## Search among films with (001) faces for a crystal with a set ionisation energy

Among 9 films with (001) faces, a crystal with an ionisation energy of 5.857 eV, within 0.090 eV, is sought. Candidates are calculated one after the other with PBE in SIESTA. Before the values were calculated, the structures were relaxed with PBEsol. The following table lists the band gap of the candidates, taken from earlier calculations.

| candidate | crystal structure | film | band gap (eV) |
|---|---|---|---|
| KClO4(001) | Pnma | 3.6 Å | 5.94 |
| ZrGeO4(001) | I4_1/a | 5.3 Å | 3.60 |
| AlHO2(001) | Pa-3 | 9.5 Å | 4.32 |
| KAgSiO3(001) | C2/c | 10.0 Å | 2.23 |
| Zn3W3Se4O8(001) | – | 7 Å, Se at the surface | 0.32 |
| GeO2(001) | rutile | 4.3 Å | 0.49 |
| Zn3W3S4O8(001) | – | 7 Å, S at the surface | 1.89 |
| NaVO3(001) | C2/c | 8.3 Å | 2.76 |
| TiGeO4(001) | P-42_1m | 5.9 Å | 2.80 |

The selection is guided by a trend seen in earlier results for films with (001) faces: where the band gap is larger, the ionisation energy is mostly higher as well.

1. A first calculation was made for KAgSiO3(001), giving 3.776 eV.
2. To bring the result up, a candidate with a larger band gap is needed. The next calculation is for KClO4(001), with a band gap of 5.94 eV, and gives 7.078 eV.
3. According to a straight line through the last two results, a band gap of about 4.57 eV is needed. The nearest remaining candidate, AlHO2(001) (4.32 eV), gave 6.983 eV.
4. The last result lies above the target, which points to a crystal with a smaller band gap. NaVO3(001), at 2.76 eV, produces 6.730 eV.

At this stage the search is considered complete, with no crystal found. The results so far, read together with the search rule, point to a band gap between 2.23 eV and 2.76 eV. No untried candidate is located in that range. Of all the results, the one for NaVO3(001) came closest, at 6.730 eV. The total effort amounted to four runs.